Thickness of a film with (101) faces as a means of setting the electron affinity of Na4SeS (P4/mmm)

Using SIESTA with AM05, we determine the thickness of a film with (101) faces at which the electron affinity of Na4SeS (P4/mmm) comes to 1.329 eV, allowing a tolerance of 0.009 eV. Runs are limited to 3.8, 7.7, 11.5 and 15.3 Å, and no intermediate settings are available.

The initial calculation at 7.7 Å yields 1.262 eV.

Because this is below the target and one run cannot show the trend, a second run at 15.3 Å is needed. It yields 1.328 eV.

With this, the target of 1.329 eV is met within the tolerance, and the search stops here.